Target: a band gap of 4.21 eV for NaF (rock salt), within 0.06 eV. Setting: share of F replaced by Br. Method: PBEsol in VASP. Calculations are available only at 0, 25, 50, 75 and 100 %.

Run one uses 50 % and gives 4.49 eV. This exceeds the target. A single run gives no direction. At 75 %, the result is 4.20 eV. It matches the target of 4.21 eV within the tolerance. No further runs are needed.